Among 13 crystals that contain calcium, one with an effective electron mass of 0.266 mₑ ± 0.020 mₑ is sought. Each candidate is calculated in turn, using r2SCAN in GPAW.

Earlier calculations give the following values of band gap for the candidates.

<table>
<tr><th>candidate</th><th>band gap (eV)</th></tr>
<tr><td>CaZrO3 (P4mm)</td><td>4.11</td></tr>
<tr><td>CaZnIN (R3m)</td><td>0.68</td></tr>
<tr><td>Ba3CaZr4O12 (P-42m)</td><td>3.96</td></tr>
<tr><td>Ca2AsI (P3m1)</td><td>2.28</td></tr>
<tr><td>SrCaPCl (P4/mmm)</td><td>0.46</td></tr>
<tr><td>BaCaHf2O6 (P4/mmm)</td><td>4.22</td></tr>
<tr><td>CaZn2P2 (P-3m1)</td><td>1.13</td></tr>
<tr><td>BaCaTi2O6 (Amm2)</td><td>2.49</td></tr>
<tr><td>CaCd2As2 (P-3m1)</td><td>0.75</td></tr>
<tr><td>Ca2NF (P-3m1)</td><td>1.90</td></tr>
<tr><td>CaAs2C (R-3m)</td><td>0.78</td></tr>
<tr><td>Ca2PF (P-3m1)</td><td>0.69</td></tr>
<tr><td>CsCaH3 (cubic perovskite)</td><td>3.65</td></tr>
</table>

Among crystals that contain calcium, a larger band gap mostly goes with a larger effective electron mass, according to earlier results. The search uses this.

First candidate: CsCaH3. Its effective electron mass is 0.470 mₑ. A candidate with a smaller band gap should bring the value down. The next one is BaCaTi2O6, whose band gap is 2.49 eV, and it gives 0.719 mₑ. The result for BaCaTi2O6 moved away from the target, against the rule of thumb. Band gap is not all that counts. The search continues. A candidate with a smaller band gap should bring the value down. The next one is CaZnIN, whose band gap is 0.68 eV, and it gives 0.180 mₑ. Linear estimate: target at band gap ≈ 0.97 eV. The closest remaining candidate, CaZn2P2 at 1.13 eV, gives 0.333 mₑ. From a straight line through the last two points, the target corresponds to a band gap of about 0.93 eV. CaAs2C, at 0.78 eV, comes nearest among those left and yields 0.957 mₑ. CaAs2C moves the value away from the target. The rule of thumb fails here, and band gap is not the only factor. The search continues. A candidate with a smaller band gap should bring the value down. The next one is Ca2PF, whose band gap is 0.69 eV, and it gives 0.281 mₑ. This crystal satisfies the search for 0.266 mₑ. Total: six runs.